The aim is to find the share of Nb replaced by Sb that brings the volume per atom of NbO (Pm-3m) to 16.403 Å³, within 0.050 Å³. Each run is an r2SCAN+rVV10 calculation in the unnamed plane-wave code. For reference, the available settings are 0, 16.7, 66.7, 83.3 and 100 %, and no others.

We begin at 0 %, which gives 12.428 Å³.
Since the first run already used the outermost setting and fell short, only one side of the range is left to try. With 16.7 %, the value comes out at 13.129 Å³.
A linear estimate based on the two most recent runs points to about 95 %. Running at the nearest setting, 100 %, gives 16.418 Å³.
The result meets the target within the tolerance, which ends the search after three runs.